The aim is to identify which of 16 crystals that contain gallium has a minimum direct gap of 3.255 eV within 0.100 eV. Candidates are calculated one after another with WC in Quantum ESPRESSO. The crystal structures used here had been relaxed beforehand with r2SCAN. Known values of the mean atomic mass for the candidates are collected in the table below.

```
candidate          mean atomic mass (u)
Sc2AlGaO6 (P-6m2)                    28
GaCuW2O8 (P2)                        52
GaInAg2O4 (P-3m1)                    58
GaIn5P6 (P-4m2)                      69
Ga5As4P (Cm)                         68
AlGaInP3 (P3m1)                      51
Al3Ga5N8 (P3m1)                      34
ScGaO3 (R-3c)                        33
GaAlP2 (P3m1)                        40
Ga3As2P (I-4m2)                      65
GaIn4P5 (I-4)                        68
Sc3Al3Ga2N8 (Cm)                     29
Y6ScGaN8 (P2/m)                      48
AlGaAg2O4 (P-3m1)                    47
AlGaInN3 (P3m1)                      42
AlGaB4N6 (Pm)                        19
```

Earlier results for crystals that contain gallium show that those with a higher mean atomic mass mostly have a smaller minimum direct gap. This is used to guide the choice of candidates. For Ga5As4P, the first candidate, the calculated minimum direct gap is 0.574 eV. A lower mean atomic mass is sought in the next candidate because the last result lies below the target. This leads to Sc2AlGaO6, with 28 u, which gives 3.347 eV. The search ends here, since this crystal reaches the target of 3.255 eV within the tolerance after two runs.